Calculations with MACE-MPA-0 in MACE 0.3.16 were used to establish at which biaxial strain in the (110) plane the mean nearest-neighbour distance of TiN (rock salt) comes to 2.1274 Å, with a tolerance of 0.0020 Å. No settings other than -1.5, 0, +1.5 and +3 % are accessible in the calculations.

An initial calculation at +3 % resulted in 2.1334 Å.

It is known that stretching a crystal usually moves its atoms apart. Because the current value is too high, +1.5 % was chosen next, and it yielded 2.1264 Å.

The target of 2.1274 Å is thereby met within the tolerance, and the search was stopped.